Target: a volume per atom of 9.593 Å³ ± 0.020 Å³ for Mg3ZnO4 (Pmmm). The setting varied is biaxial strain in the (100) plane, and each run is a PBEsol calculation in VASP 6.6.1. The available settings are limited to -1, 0, +1 and +2 %.

The first run, at +2 %, gives 9.723 Å³.

It is known that stretching a crystal usually gives it more volume. As the value at this point was too high, +1 % was chosen next and returned 9.579 Å³. The result falls within the tolerance, which completes the search.